For Cd4Te3Se (R3m), we search for the thickness of a film with (11-20) faces that gives a mean nearest-neighbour distance of 2.6978 Å within 0.0020 Å. The runs use PET-MAD-S 1.6 in UPET 0.3.1. Calculations are available only at 4.6, 6.9, 9.2 and 11.5 Å.

We start at 11.5 Å. This gives 2.7338 Å.

The search began at an end of the available settings. That result exceeds the target. The next candidate is 6.9 Å, on the only side left. It yields 2.7249 Å.

The last step went the right way but not far enough. The next run, at 4.6 Å, gives 2.6978 Å.

This value is close enough to 2.6978 Å. The search is complete after three runs.

All runs described above are listed below in order.

\begin{tabular}{lr}
\hline
thickness (Å) & mean nearest-neighbour distance (Å) \\
\hline
11.5 & 2.7338 \\
6.9 & 2.7249 \\
4.6 & 2.6978 \\
\hline
\end{tabular}